The question is which of 9 crystals of space group P4/nmm that contain arsenic has a maximum zone-centre phonon frequency without LO shift of 431.7 cm⁻¹. A tolerance of 7.0 cm⁻¹ is allowed. Each candidate is calculated one at a time with PBE in VASP.

The volume per atom of every candidate is known from earlier calculations. It is shown below.

```
candidate  volume per atom (Å³)
NaZnAs                     20.9
TaSiAs                     16.3
LaNiIrAs2                  18.4
NaMgAs                     23.4
KMgAs                      27.5
WSiAs                      15.7
NbSiAs                     16.3
LiBeAs                     14.5
MoSiAs                     15.6
```

For crystals of space group P4/nmm that contain arsenic, volumes per atom and maximum zone-centre phonon frequencies without LO shift mostly move in opposite directions in earlier results. So a larger volume per atom points to a lower maximum zone-centre phonon frequency without LO shift. The choice follows this rule. The first candidate is TaSiAs. Its maximum zone-centre phonon frequency without LO shift comes out as 406.4 cm⁻¹. The result lies below the target. So we move to a smaller volume per atom. MoSiAs, with 15.6 Å³, gives 436.6 cm⁻¹. This crystal fits. The search is complete after two runs.